The minimum direct gap of ZnGa2S4 (I-4) is to be brought to 2.171 eV, within 0.006 eV, by adjusting the biaxial strain in the (001) plane. Each run is a PBE calculation in SIESTA 5.4.2. Only the settings -2, -1, 0, +1 and +2 % may be used for the runs.

The first calculation, at 0 %, yields 2.282 eV. Since the result is too high and its trend with the setting is not yet known, a further run follows at −1 %, with 2.290 eV. The last step went the wrong way, so the next run is at +1 %, on the other side. It gives 2.248 eV. The last step went the right way but not far enough, so the next run is at +2 %, further on. It gives 2.175 eV. That result lies within the tolerance, and the search is complete.